# Matching a target formation energy within a set of crystals that contain hafnium

Objective: one of 13 crystals that contain hafnium with a formation energy of −3.24 eV/atom, to within 0.10 eV/atom. Method: r2SCAN in VASP, one candidate per run. The mean atomic mass of each candidate is known beforehand and listed below.

```
candidate	structure	mean atomic mass (u)
Hf2SnPbO6	Amm2	78
Hf3Nb5C5N3	Amm2	69
Hf4N3	I4/mmm	108
Hf3SnPb2O9	P-3m1	81
ZrHf3Si4	Pc	92
Hf5NbN6	C2/m	89
HfWO4	P4/nmm	71
HfNb7C2N6	Pmm2	59
HfVO4	R-3m	49
ZrHfTi2O8	Pm	41
HfNbCN	P-6m2	74
HfO2	P3_121	70
BaHfSn2O7	Imma	60
```

Among crystals that contain hafnium, previous calculations indicate that those with a higher mean atomic mass mostly have a higher formation energy, which is used to select the next candidate.

1. For HfNbCN, the first candidate, the calculated formation energy is −1.10 eV/atom.
2. The next candidate, HfVO4, has a lower mean atomic mass of 49 u, chosen because the last result was too high. Its result is −3.04 eV/atom.
3. The last two points, taken as linear, give a mean atomic mass of about 46 u for the target. The nearest remaining candidate, ZrHfTi2O8 with 41 u, gives −3.55 eV/atom.

The search ends without a match. Based on the results so far and the rule guiding the search, the sought crystal should have a mean atomic mass between 41 u and 49 u, but none of the untried candidates falls in this range. The closest result is that of HfVO4, with −3.04 eV/atom.